Identifying a crystal with a chosen volume per atom among crystals of space group Fdd2

This search targets a volume per atom of 17.720 Å³, within 0.600 Å³, among 11 crystals of space group Fdd2. Each candidate is calculated separately with PBEsol in VASP 6.6.1. Known values of mean atomic mass for the candidates are as follows.

| candidate | mean atomic mass (u) |
|---|---|
| Nb2Te2O9 | 45.00 |
| Sb2O3 | 58.30 |
| As2O3 | 39.57 |
| Sb2Se5 | 91.20 |
| P2O5 | 20.28 |
| In2O3 | 55.53 |
| Ta2Te2Se9 | 102.14 |
| NiCu | 61.12 |
| Au2Se3 | 126.17 |
| WSiGe | 94.85 |
| TiGaSb | 79.78 |

Prior data on crystals of space group Fdd2 link a higher mean atomic mass with a larger volume per atom in most cases. This relation directs the search. The search begins with Ta2Te2Se9. Its calculated volume per atom is 26.603 Å³. This is too high, so a crystal with a lower mean atomic mass follows: Sb2O3, with 58.30 u. It gives 20.950 Å³. The last two results, joined by a straight line, point to a mean atomic mass of roughly 33.25 u. As2O3, with 39.57 u, is nearest among those left and returns 17.747 Å³. The search concludes with this crystal, which matches the target.